Candidates: 9 crystals that contain oxygen. Wanted: a refractive index at 589 nm with excitons of 1.55, allowing 0.03. Each is calculated in turn with G0W0+BSE in VASP 6.6.1. Geometries: taken from a prior relaxation with HSE06.

Candidates with their known mean atomic mass:

```
candidate  structure  mean atomic mass (u)
SiO2           I-42d                    20
ScAuO2          R-3m                    68
Ga2O3           R-3c                    37
KNbO3           P4mm                    36
NaLi3C2O6      P-3m1                    14
Ca2PbO4       I4/mmm                    50
Li8SiSnO8       Amm2                    18
Zr2SiGeO8      I-4m2                    34
Ba2TiSnO6       P4mm                    54
```

Guide for the search: among crystals that contain oxygen, the mean atomic mass and the refractive index at 589 nm with excitons have mostly risen together in earlier results, a higher mean atomic mass going with a higher refractive index at 589 nm with excitons. For KNbO3, taken first, the calculated refractive index at 589 nm with excitons is 2.41. Result above target. Next candidate NaLi3C2O6, whose mean atomic mass of 14 u is lower. It gives 1.57. Match found: this is the crystal that was looked for. Search closed.